The target is a volume per atom of 15.05 Å³ for W2MoO9 (Cmmm), within 0.03 Å³, and the setting to be found is the biaxial strain in the (001) plane. All runs use PBE in VASP 6.6.1. Runs are possible at -1, -0.5, 0, +0.5 and +1 % and at no other setting.

The search begins at -0.5 %. The result is 15.20 Å³. With the result too high, the choice of the next setting follows from the fact that stretching a crystal usually gives it more volume. Running -1 % gives 15.06 Å³. This is within the tolerance, so the search ends here after two runs.